Finding a crystal with a chosen minimum optical phonon frequency among crystals of space group R3m that contain arsenic

Here we ask which of 11 crystals of space group R3m that contain arsenic comes within 3 cm⁻¹ of a minimum optical phonon frequency of 46 cm⁻¹. Calculations with PBEsol in Quantum ESPRESSO 7.5 are run for one candidate after another.

Earlier calculations give us a starting point: the volume per atom of each candidate, shown in the table below.

| candidate | volume per atom (Å³) |
|---|---|
| GaBAsP | 16.773 |
| In4SbAs2P | 28.983 |
| Ga4SbAs2P | 23.415 |
| GaBAs2 | 17.991 |
| Al4SbAs2P | 23.707 |
| AlBBiAs | 21.800 |
| InBAsN | 14.771 |
| AlHgAsSe | 25.436 |
| In7As6P | 27.791 |
| Al5As4P | 22.385 |
| GaInAs2 | 25.470 |

Earlier results for crystals of space group R3m that contain arsenic show that those with a larger volume per atom mostly have a lower minimum optical phonon frequency. We use this to guide the choice among the candidates.

1. The search opens with AlBBiAs, whose calculated minimum optical phonon frequency is 65 cm⁻¹.
2. That is too high, so next we take a crystal with a larger volume per atom: AlHgAsSe, whose volume per atom is 25.436 Å³. It gives 32 cm⁻¹.
3. A linear estimate from the last two results suggests a volume per atom of roughly 23.893 Å³. Al4SbAs2P, with 23.707 Å³, is the nearest candidate left, and its result is 48 cm⁻¹.

That makes this crystal the one we wanted, and the search is done.